Here we search 9 films that contain oxygen for one with an electron affinity of 0.77 eV, accepting a deviation of 0.10 eV. The calculations, made one candidate at a time, use PBEsol0 in the unnamed plane-wave code. It should be mentioned that the crystal structures were taken from an earlier relaxation with PBE.

Earlier calculations have already given the band gap of every candidate. These values are collected in the following table.

```
candidate,crystal structure,film,band gap (eV)
Mg2ZnO3(010),Immm,8.6 Å,4.661
Rh2O3(0001),R-3c,18.7 Å,2.642
Ba2ZnMoO6(110),Fm-3m,11.6 Å,3.914
ScAl2InO6(001),P2_1/c,5.1 Å,4.450
La2O3(0001),P-3m1,18.6 Å,6.076
HfTiO4(001),P2/c,7.6 Å,4.796
ZrSO(100),P4/nmm,19.9 Å,2.571
In2MoO6(001),P4_2/mnm,19.3 Å,3.091
Sn3PbO8(010),Cmmm,6.9 Å,2.288
```

Earlier results for films that contain oxygen show that those with a larger band gap mostly have a smaller electron affinity. We use this trend to guide our choice.

The first candidate is HfTiO4(001), with a calculated electron affinity of 3.19 eV.

Because this is too high, the next run is for La2O3(0001), a crystal with a larger band gap (6.076 eV). It yields 0.81 eV.

This crystal meets the target within the tolerance, which concludes the search.